Finding the strain along [100] under uniaxial stress that gives ZrHf2NbO8 (Pmm2) a target volume per atom

I look for the strain along [100] under uniaxial stress at which the volume per atom of ZrHf2NbO8 (Pmm2) comes to 11.241 Å³, within 0.005 Å³, using PBE in Quantum ESPRESSO. I could only run the calculations at -1.5, -0.75, 0, +0.75 and +1.5 %.

At 0 %, the first result is 11.216 Å³.

The value so far is too low. Since stretching a crystal usually gives it more volume, I moved to +1.5 %, which gave 11.276 Å³.

A linear estimate from the last two runs puts the target near +0.63 %, so I run at +0.75 %, the closest available setting. It gives 11.244 Å³.

This is within the tolerance, so I stopped after three runs.